Locating a target electron affinity among films with (11-20) faces

One at a time, candidates from 13 films with (11-20) faces are calculated with PBEsol in GPAW until one shows an electron affinity of 3.59 eV, within 0.10 eV. From earlier calculations, the band gaps of the candidates are as follows.

<table>
<tr><th>candidate</th><th>crystal structure</th><th>film</th><th>band gap (eV)</th></tr>
<tr><td>Hf2CoCuGe2(11-20)</td><td>R3m</td><td>4.1 Å</td><td>0.162</td></tr>
<tr><td>LiScS2(11-20)</td><td>P-6m2</td><td>4.3 Å</td><td>1.918</td></tr>
<tr><td>Li2BrCl(11-20)</td><td>P3m1</td><td>4.0 Å</td><td>5.506</td></tr>
<tr><td>GeS(11-20)</td><td>R3m</td><td>22.6 Å</td><td>0.529</td></tr>
<tr><td>MgZn3S4(11-20)</td><td>P3m1</td><td>5.7 Å</td><td>2.874</td></tr>
<tr><td>Y2SO2(11-20)</td><td>P-3m1</td><td>7.5 Å</td><td>2.561</td></tr>
<tr><td>CaAl2Si2(11-20)</td><td>–</td><td>8 Å, Ca at the surface</td><td>0.346</td></tr>
<tr><td>RbKZn2P2(11-20)</td><td>–</td><td>8 Å, Rb at the surface</td><td>1.308</td></tr>
<tr><td>Cs2TiBr3Cl3(11-20)</td><td>R3m</td><td>11.1 Å</td><td>1.686</td></tr>
<tr><td>Al2SbP(11-20)</td><td>P3m1</td><td>12.3 Å</td><td>0.806</td></tr>
<tr><td>Zn5Si5Te2C5S3(11-20)</td><td>–</td><td>8 Å, Te at the surface</td><td>0.628</td></tr>
<tr><td>Ga3SbAsP(11-20)</td><td>P3m1</td><td>8.1 Å</td><td>0.862</td></tr>
<tr><td>In3AsPN(11-20)</td><td>P3m1</td><td>8.0 Å</td><td>0.608</td></tr>
</table>

For films with (11-20) faces, previous results indicate that the electron affinity is mostly smaller where the band gap is larger. The search uses this to select candidates.

For Y2SO2(11-20), the first candidate, the calculated electron affinity is 2.01 eV. The value falls short of the target, so the search moves to a smaller band gap, taking Hf2CoCuGe2(11-20) (0.162 eV). Its result is 3.93 eV. By a linear estimate, a band gap of about 0.587 eV should meet the target. Among the remaining crystals, In3AsPN(11-20) lies nearest with 0.608 eV. Its result is 4.51 eV. Contrary to the rule of thumb, the result for In3AsPN(11-20) moved away from the target. The band gap does not settle the matter, so further candidates follow. Since the value is too high, LiScS2(11-20) is chosen next for its larger band gap of 1.918 eV. It yields 3.59 eV. The value matches 3.59 eV within the tolerance, so this is the crystal sought.